Share of Li replaced by Na and the volume per atom of Li2O (antifluorite)

Problem: determine the share of Li replaced by Na that gives Li2O (antifluorite) a volume per atom of 8.5 Å³ ± 0.3 Å³. Method: PBE, as run in CP2K. Calculations are available only at the following settings: 0, 12.5, 62.5, 87.5 and 100 %.

We begin at 12.5 %, which yields 9.3 Å³. With the value above the target and no trend yet known, the next run is at 62.5 %. It yields 12.7 Å³. A linear estimate gives about 1 %. The next run uses the nearest available setting, 0 %, and yields 8.4 Å³. This is within the tolerance, so the search ends.